Calculations with SevenNet-l3i5 in SevenNet 0.13.0 were made, one candidate at a time, to find which of 8 crystals that contain antimony had a Young's modulus of 64.3 GPa within 2.0 GPa. Earlier calculations had already given the mean nearest-neighbour distance of every candidate. These values are listed below.

```
candidate    structure  mean nearest-neighbour distance (Å)
Al5InSb2As4       Pmm2                               2.5562
Sb3N5             Cmcm                               2.0730
AlGa4InSb6        P3m1                               2.7090
SbAsO5            C2/c                               1.7872
In6Sb3As2P        P31m                               2.6895
In5Sb2As2P        Imm2                               2.6880
MnCoBiSb3           Pm                               2.5951
GaIn3Sb2P2        Fmm2                               2.5713
```

The candidates were ordered using earlier results for crystals that contain antimony: in those, a larger mean nearest-neighbour distance mostly meant a lower Young's modulus.

The search began with AlGa4InSb6, which gave 42.0 GPa. Being too low, the result pointed to a smaller mean nearest-neighbour distance. Al5InSb2As4 (2.5562 Å) was calculated next and gave 64.0 GPa. The crystal sought had been found, after two runs.